I looked for one of 13 crystals of space group P4/mmm with a mean nearest-neighbour distance of 2.14 Å within 0.04 Å, calculating the candidates one by one with PW91 in GPAW 26.7.0.

The table below lists each candidate together with its mean atomic mass, known beforehand.

```
candidate  mean atomic mass (u)
YAlN2                     35.98
Lu2Ga8Pd                  92.19
Pb2TeS                   143.51
Ba2InAgO4                 70.17
MgZnO2                    30.42
HfTaC2                    95.87
TiGa                      58.80
Sb                       121.76
Y2ScAlO6                  34.57
TaWC2                     97.20
ZrTaGe2                  104.36
TiRh                      75.39
ScAlN2                    24.99
```

Within crystals of space group P4/mmm, earlier results point to a larger mean nearest-neighbour distance for those with a higher mean atomic mass in most cases, so I used that as a guide.

For TaWC2, the first candidate, the mean nearest-neighbour distance came out as 2.21 Å. Too high, so I moved to a crystal with a lower mean atomic mass, namely Lu2Ga8Pd (92.19 u), which gave 2.78 Å. So Lu2Ga8Pd broke the rule of thumb by moving away from the target, and the mean atomic mass isn't all that matters. The search carries on from here. With the result too high, I turned to MgZnO2, which has a lower mean atomic mass (30.42 u), and obtained 2.14 Å. So this is the crystal in question, and the search ended after three runs.